**Searching crystals of space group P3m1 that contain carbon for a set elastic constant C44**

Which of 9 crystals of space group P3m1 that contain carbon had an elastic constant C44 of 45 GPa, within 3 GPa? We calculated one candidate after another with PET-MAD-S 1.6+D3(BJ) in UPET.

Values of volume per atom for all candidates were already available from earlier calculations:

```
candidate,volume per atom (Å³)
SiPbC2,14.1
In2CS,20.6
SiSnC2,13.0
GeC,11.8
BaCd2SeC,23.4
Si2Ge2SnC,19.2
Al2CS,15.2
GePbC2,15.0
HfSiC2,13.0
```

For crystals of space group P3m1 that contain carbon, a larger volume per atom had mostly come with a lower elastic constant C44 in earlier results, so the search followed that trend. The first candidate was GePbC2, with an elastic constant C44 of 65 GPa. The value exceeded the target, so we moved to a larger volume per atom and took Si2Ge2SnC (19.2 Å³), which gave 47 GPa. This was the crystal being looked for, and the search ended there.